### Minimum direct gap of crystals that contain tin: screening for a target value

Target: minimum direct gap of 0.6 eV, within 0.1 eV, among 8 crystals that contain tin. Method PBE+D3(BJ), program GPAW, one candidate per run.

Values of mean nearest-neighbour distance for the candidates are known from earlier calculations and are given in the following table.

```
candidate   structure  mean nearest-neighbour distance (Å)
Pt2Sn2SeS7       P3m1                                 2.50
TiSnI8             P2                                 2.74
Ti3SnN4Cl4       Cmm2                                 2.15
ZrSnSe4         P-3m1                                 2.70
ZrSn2Se5S        P3m1                                 2.68
CdSnO2           Pmm2                                 2.21
SnSiO4           P6_3                                 1.69
Sn4Se5S3           Pm                                 2.65
```

Previous results show that, for crystals that contain tin, the mean nearest-neighbour distances and minimum direct gaps mostly move in opposite directions: a larger mean nearest-neighbour distance goes with a smaller minimum direct gap. The choice was made accordingly.

The search begins with SnSiO4, which gives 3.1 eV. To bring the value down, TiSnI8 is calculated (mean nearest-neighbour distance 2.74 Å, larger): 0.6 eV. With this result the search ends, since this crystal is the one being looked for.